Target: a minimum direct gap of 2.568 eV ± 0.005 eV for Cs2AgSbCl6 (Fm-3m). Setting varied: pressure. Method: r2SCAN, run in VASP. The accessible settings are limited to 0, 2, 4 and 6 GPa.

At 0 GPa the first run gives 2.663 eV. With the first run at the edge of the range already too high, the remaining candidates all lie on one side. The next is 2 GPa, with 2.644 eV. Not far enough yet. At 4 GPa, further in the same direction, the result is 2.601 eV. A straight line through the last two runs reaches the target at about 5.5 GPa. The nearest available setting is 6 GPa, which gives 2.571 eV. The result is close enough to 2.568 eV, and the search is complete after four runs.